This search looks for the pressure that brings the mean nearest-neighbour distance of AsCl5 (C2/m) to 2.1850 Å within 0.0005 Å. All runs use HSE06+D3 in VASP 6.6.1. We can run the calculations at 0, 0.5, 1, 1.5 and 2 GPa, and at no other settings.

Starting at 0 GPa, the calculation gives 2.1932 Å.

At present the value is too high. Physics tells us that pressure usually brings the atoms closer together, so 0.5 GPa comes next. Its result is 2.1901 Å.

From the last two runs, a straight line puts the target at about 1.32 GPa. Closest to that is 1.5 GPa, with a result of 2.1847 Å.

Being within the tolerance, this result concludes the search.